The task: find, among 13 films with (001) faces, one with an electron affinity of 3.41 eV, to within 0.10 eV. Each candidate is calculated separately with PBE in Quantum ESPRESSO. The table lists the band gap for each candidate. These values come from earlier calculations.

```
candidate     crystal structure             film  band gap (eV)
ZrO2(001)              I4_1/amd            5.4 Å           3.54
Ga2O3(001)                 C2/m           11.4 Å           1.03
MgF2(001)                rutile           10.8 Å           6.01
ZrTiO4(001)                P2_1           15.4 Å           2.67
MgSiO3(001)                C2/c            5.0 Å           3.23
Na4IrO4(001)               I4/m            7.1 Å           0.31
CsClO4(001)               F-43m            4.0 Å           5.25
Si2Ge(001)                 C2/m  3.8 Å, H-capped           1.94
KIO4(001)                I4_1/a           13.0 Å           2.48
SrMoO4(001)              I4_1/a           12.2 Å           3.63
Bi2Se3(001)                Pnma           11.4 Å           1.30
HfO2(001)                  Pbca           15.3 Å           3.78
MgGeO3(001)                C2/m           11.9 Å           2.58
```

Earlier results for films with (001) faces show that a larger band gap mostly goes with a smaller electron affinity. This guides the choice.

1. For SrMoO4(001), the first candidate, the electron affinity is 3.55 eV.
2. This is too high. So the next crystal should have a larger band gap. We take CsClO4(001), with band gap 5.25 eV. It gives 1.52 eV.
3. From a straight line through the two most recent points, a band gap of about 3.74 eV is expected to meet the target. Among those left, HfO2(001) (3.78 eV) is nearest, and its result is 3.44 eV.

The result is within the tolerance of the target. We have found the crystal.